The mean nearest-neighbour distance of Ca (fcc) was calculated with MACE at the MACE-MPA-0 level for several values of the pressure, until a value of 3.85 Å was reached within 0.01 Å. Only the settings 0, 1, 2 and 4 GPa could be sampled in the calculations.

A value of 3.92 Å resulted from the initial run at 0 GPa. The value obtained so far was too high. Since pressure usually brings the atoms closer together, the search moved to 2 GPa, which gave 3.78 Å. The target is reached at about 1.0 GPa according to a straight line through the last two results. At 1 GPa, the closest available setting, 3.85 Å was found. This is within the tolerance, and the search was therefore ended.